# Setting the thickness of a film with (110) faces for a given mean nearest-neighbour distance of ZnBeO2 (I-42d)

For ZnBeO2 (I-42d), the thickness of a film with (110) faces is to be found at which the mean nearest-neighbour distance comes to 1.698 Å, with a tolerance of 0.002 Å. The runs are done with PBE in Quantum ESPRESSO. Only the settings 4.6, 6.1, 7.6 and 9.1 Å can be used for the runs.

The search is started at 4.6 Å, where 1.649 Å results. Too low a value was returned by the first run, made at an extreme setting. This left settings on a single side, of which 6.1 Å was taken next. It gave 1.671 Å.

The last step went the right way but not far enough, so 7.6 Å is tried next. It gives 1.688 Å. The value moved toward the target without reaching it. Going further, to 9.1 Å, gives 1.697 Å. This result is accepted, as it falls within the tolerance of the target. The search required four runs.